**Setting biaxial strain in the (100) plane for a target density in Fe2CoNi2Pd3 (Pmmm)**

This entry seeks the biaxial strain in the (100) plane at which Fe2CoNi2Pd3 (Pmmm) has a density of 10.321 g/cm³. A deviation of 0.020 g/cm³ is accepted. The runs use LDA in VASP. Runs are available only at the following settings: -1.5, 0, +1.5 and +3 %.

At 0 % the result is 10.529 g/cm³. The value so far is too high. It is known that stretching a crystal usually lowers its density. The next setting is chosen on the side this points to. That setting is +1.5 %. It gives 10.415 g/cm³. A straight line through the two latest points reaches the target at roughly +2.7 %. The setting +3 % comes closest. The run there gives 10.314 g/cm³. This value counts as a match for the target of 10.321 g/cm³. The search ends here.